Search over strain along [100] under uniaxial stress for a target transverse strain in Sc4AlN5 (I4/mmm)

For Sc4AlN5 (I4/mmm), runs with SevenNet-l3i5+D3(BJ) in SevenNet 0.13.0 search for the strain along [100] under uniaxial stress that brings the transverse strain to −0.197 %, within 0.040 %. Sampling is restricted to -2, -1, +1 and +2 %, with nothing in between.

The search begins at +2 %, with a result of −0.432 %.
It is known that a crystal that is stretched in one direction usually shrinks across it. With the current value too low, that points to +1 %, and the run there gives −0.220 %.
The target of −0.197 % is met within the tolerance, and the search is complete after two runs.